I wanted to find the strain along [110] under uniaxial stress at which WMoPb2O8 (I-4) has a minimum direct gap of 4.084 eV, give or take 0.005 eV, and used HSE06@PBE in GPAW to get there. For the structures I used PBEsol relaxations done in advance, with a different method from the one used here. Runs are only possible at -3, -2, -1 and 0 %, so I'll stick to those.

At 0 % the first calculation gives 4.156 eV. With the first run placed at one end of the range of settings and its result too high, all remaining candidates lie on a single side. Among them, -1 % comes next, and it gives 4.117 eV. A straight line through the last two runs reaches the target at about -1.8 %. The nearest setting I can use is -2 %, which gives 4.084 eV. Since this is within the tolerance, I ended the search here.

To sum up, here is each run in the sequence I carried them out:

| strain (%) | minimum direct gap (eV) |
|---|---|
| 0 | 4.156 |
| -1 | 4.117 |
| -2 | 4.084 |